**Selecting one of the crystals of space group R3m by volume per atom**

Among 12 crystals of space group R3m, one is sought whose volume per atom equals 8.81 Å³ to within 0.70 Å³. Calculations with PET-OMAD-S+D3(BJ) in UPET 0.3.1 are made for a single candidate at a time.

The search is guided by the mean atomic mass, which is already known for all candidates:

| candidate | mean atomic mass (u) |
|---|---|
| In5SbP4 | 82.0 |
| Zn2Hg3Te4Se | 132.2 |
| ZnCdSeS | 72.2 |
| BiSb3Te6 | 134.0 |
| AlGaAsP | 50.7 |
| WPBr | 98.2 |
| Mg5Zn3O8 | 27.9 |
| Ga3In2P5 | 59.4 |
| Y2Al2In3N7 | 48.2 |
| InAlN2 | 42.5 |
| ZrSi4C5 | 26.4 |
| Sc2GaIn2N5 | 45.9 |

The choice is guided by earlier results for crystals of space group R3m, in which a higher mean atomic mass usually accompanies a larger volume per atom.

1. Starting with Sc2GaIn2N5 gives a volume per atom of 11.11 Å³.
2. The result lies above the target. The next choice, Mg5Zn3O8, has a lower mean atomic mass of 27.9 u and gives 9.28 Å³.

That matches the target of 8.81 Å³ to within tolerance, so this crystal is the one sought, found after two runs.